**Determination of the strain along [1-100] under uniaxial stress that yields a target density in Hf4TeSe6S (P3m1)**

The aim is to identify the strain along [1-100] under uniaxial stress for which Hf4TeSe6S (P3m1) exhibits a density of 7.511 g/cm³ within 0.010 g/cm³. The calculations employ PBE+D3(BJ) as implemented in VASP 6.6.1. Calculations could be carried out only at -3, -1.5, 0, +1.5 and +3 %.

The search starts at 0 % and returns 7.660 g/cm³.
The value obtained so far is too high. Since stretching a crystal usually lowers its density, the next run used +1.5 %, which gave 7.584 g/cm³.
A linear estimate based on the last two runs places the target near +2.9 %. The closest available setting is +3 %, which yields 7.516 g/cm³.
This falls within the tolerance, and the search is accordingly concluded.